At which biaxial strain in the (100) plane does the band gap of Y2TaAsO8 (Cm) reach 3.44 eV, within 0.02 eV? This is answered by calculations with r2SCAN in the unnamed code. Before these calculations, the crystal structures had been relaxed with PBE. Within this protocol, a run can be made at each of -3, -2, -1 and 0 %, and at no setting outside this list.

A first calculation at 0 % returns 3.07 eV. The starting setting was the most extreme one available, and the value it produced was too low. It follows that the answer must lie among the settings on one side only. The next step therefore takes -2 %, with the result 3.31 eV.

Assuming a straight-line dependence through the last two runs, the target would be met at about -3.1 %. At -3 %, the nearest available setting, the result is 3.43 eV. That is within the tolerance, and no further run is needed.